Calculations with PET-OMat-S in UPET are used to find the pressure at which TiCoGe (P-62m) has a lattice parameter c of 3.7037 Å, within 0.0030 Å. Runs are possible only at the following settings: 0, 2.5, 5 and 10 GPa.

The search is started at 5 GPa, where 3.6881 Å is obtained. Because pressure usually shortens the lattice parameters, and the value so far is too low, the search was moved to 0 GPa. A value of 3.7199 Å was found. By linear estimate, the target should be reached at about 2.5 GPa. The next run is therefore made at 2.5 GPa, which gives 3.7034 Å. The result at 2.5 GPa, 3.7034 Å, is within the tolerance, so 2.5 GPa is taken as the answer.